## TaW (Cmmm): maximum zone-centre phonon frequency without LO shift against biaxial strain in the (001) plane

The workflow varies the biaxial strain in the (001) plane for TaW (Cmmm). It stops when the calculated maximum zone-centre phonon frequency without LO shift is within 0.50 cm⁻¹ of 195.94 cm⁻¹. All runs use PBEsol in the unnamed code. Only the settings -1.2, 0, +1.2 and +2.4 % are available for runs.

The starting setting is +2.4 %. The calculated value there is 190.91 cm⁻¹. An extreme setting was used first. Its result is too low. This leaves the settings on one side only. The workflow selects 0 % from them and obtains 199.46 cm⁻¹. A straight line through the last two runs reaches the target at about +1.0 %. The nearest available setting is +1.2 %. The run at +1.2 % gives 195.71 cm⁻¹. The target of 195.94 cm⁻¹ is reached within the tolerance. The search stops after three runs.